The aim is a crystal with a surface energy of 1.784 J/m², within 0.050 J/m², chosen from 16 films with (10-10) faces. Candidates are calculated one by one with EAM in LAMMPS 22 Jul 2025. I start from the mean nearest-neighbour distance of the candidates, which is known from earlier calculations:

| candidate | crystal structure | film | mean nearest-neighbour distance (Å) |
|---|---|---|---|
| Zr(10-10) | hcp | 13.8 Å | 3.1508 |
| Al(10-10) | hcp | 12.4 Å | 2.7387 |
| ZrAl2(10-10) | P6_3/mmc | 13.7 Å | 2.7796 |
| MgAl(10-10) | R-3m | 8.8 Å | 2.8747 |
| NiAu(10-10) | R-3m | 4.9 Å | 2.5157 |
| ZrTi2(10-10) | P6/mmm | 12.1 Å | 2.8180 |
| FeNi(10-10) | R-3m | 3.6 Å | 2.4108 |
| AlCu(10-10) | R-3m | 7.1 Å | 2.5141 |
| Ni(10-10) | hcp | 8.5 Å | 2.4592 |
| Ru(10-10) | hcp | 9.3 Å | 2.6490 |
| Mg5Au(10-10) | R32 | 4.6 Å | 2.9616 |
| Ti(10-10) | hcp | 12.7 Å | 2.8871 |
| Cu5W(10-10) | P6_322 | 7.8 Å | 2.4906 |
| Pd(10-10) | P6_3/mmc | 4.7 Å | 2.6163 |
| Al3Ni2(10-10) | P-3m1 | 10.5 Å | 2.4169 |
| AlAg(10-10) | R-3m | 5.1 Å | 2.7388 |

For films with (10-10) faces, I know from earlier results that the surface energy mostly falls as the mean nearest-neighbour distance rises. Where I need a lower surface energy, I pick a candidate whose mean nearest-neighbour distance is larger.

For Mg5Au(10-10), the first candidate, I find 0.560 J/m². Too low, then. I move to AlCu(10-10), whose mean nearest-neighbour distance is smaller at 2.5141 Å, and get 1.357 J/m². The value falls short, so I look for a smaller mean nearest-neighbour distance and pick FeNi(10-10), at 2.4108 Å. Its result is 1.807 J/m². That is within the tolerance, so this is the crystal I was looking for.